At which biaxial strain in the (001) plane does GaP (zinc blende) have an isotopically pure lattice thermal conductivity at 300 K of 103 W/(m K)? We accept a deviation of 1 W/(m K). The calculations use PET-OMAD-S in UPET 0.3.1. Only the settings -0.8, 0, +0.8 and +1.6 % can be used for the runs.

We start at +0.8 %. The result is 107 W/(m K).

Too high. With only one run, the direction is unknown. So we try 0 % next and get 110 W/(m K).

We draw a straight line through the last two results. It meets the target at about +1.87 %. We run at +1.6 %, the closest setting we have, and get 103 W/(m K).

We are close enough to 103 W/(m K) now, so we stop. In total we made three runs.